Target: a minimum direct gap of 0.74 eV, within 0.03 eV, for Ga3InSe2S2 (P3m1). Setting varied: biaxial strain in the (0001) plane. Method: PBE+D3(BJ) in GPAW 26.7.0. Calculations are available only at 0, +1, +2 and +3 %.

At 0 %, the first run yields 0.94 eV. Starting from an end of the range gave a value that was too high. All remaining settings lie on one side, and +1 % is next. The result is 0.73 eV.

This matches the target within the tolerance. The search ends here, after two runs. Interpolating between the runs places exactly 0.74 eV at about +0.95 %.